Strain along [001] under uniaxial stress and the density of Sr2TiBr2N2 (I4/mmm)

This section asks one question. What strain along [001] under uniaxial stress gives Sr2TiBr2N2 (I4/mmm) a density of 5.06 g/cm³, within 0.01 g/cm³? Runs with PBEsol in VASP 6.6.1 settle it. The available settings are -1.6, -0.8, 0, +0.8 and +1.6 %. No others can be used.

A first run at 0 % gives 4.98 g/cm³. A value that is too low calls for a change of setting. Since stretching a crystal usually lowers its density, the change went toward -1.6 %. This gave 5.05 g/cm³. This meets the target of 5.06 g/cm³ within the tolerance. The search ends after two runs.